Calculations with Stillinger-Weber in LAMMPS were used to determine the biaxial strain in the (10-10) plane at which Zn2TeSe (P3m1) attains a density of 5.584 g/cm³, within 0.010 g/cm³. Within this study, runs can be made at -2, -1, 0, +1 and +2 % and at no other setting.

The first run, at 0 %, gives 5.462 g/cm³. At this stage the result was too low. It is known that stretching a crystal usually lowers its density, so -2 % was chosen next, giving 5.588 g/cm³. Since this result is within the tolerance, no further runs were needed. In total, the search took two runs.